Let us find the biaxial strain in the (0001) plane at which AlInSbP (R3m) reaches a mean nearest-neighbour distance of 2.504 Å, to within 0.002 Å. We try settings one at a time, calculating each with VASP at the PBEsol level. Keep in mind that results can be obtained for -2, -1, 0, +1 and +2 % only, so those are the settings we can check.

As a starting point we take 0 %, which gives 2.486 Å.

The current value is too low, and stretching a crystal usually moves its atoms apart. Both together point to +2 % as the next setting. Running it gives 2.503 Å. This meets the target of 2.504 Å within the tolerance, which took two runs in all.